CdHg3O4 (Pm): finding the biaxial strain in the (010) plane that gives the wanted volume per atom

Here we look for a biaxial strain in the (010) plane that brings the volume per atom of CdHg3O4 (Pm) to 16.317 Å³. The tolerance is 0.020 Å³. The runs use rVV10 in the unnamed code. Pick from -2, -1, 0, +1 and +2 %. Those are the only settings we can run.

At 0 %, the first run gives 16.200 Å³. The last value was too low. Since stretching a crystal usually gives it more volume, the right move is toward +1 %. The result there is 16.312 Å³. The search ends here, after two runs, since this result meets the target within the tolerance.